Tuning the phonon-limited electron mobility at 300 K normal to the strained plane of B3AsN2 (I-4m2) through the biaxial strain in the (001) plane

Using PBEsol in Quantum ESPRESSO, we search for the biaxial strain in the (001) plane at which the phonon-limited electron mobility at 300 K normal to the strained plane of B3AsN2 (I-4m2) equals 619 cm²/(V s) to within 30 cm²/(V s). Mobilities combine HSE06 bands (VASP) with GGA electron–phonon couplings (Quantum ESPRESSO). Here the choice is limited: a run can be performed at -1.6, -0.8, 0, +0.8 and +1.6 %, and at no other setting.

At −0.8 %, the first calculation gives a value of 574 cm²/(V s). That lies below the target. With only one run we do not yet know which way to move, so we add a run at 0 %, which yields 170 cm²/(V s). Since the last step took us away from the target, we try −1.6 %, on the opposite side, where the calculation gives 639 cm²/(V s). Since this is within the tolerance of the target, the search ends at this point. By interpolation between the runs, we can place the exact value of 619 cm²/(V s) at roughly −1.354 %.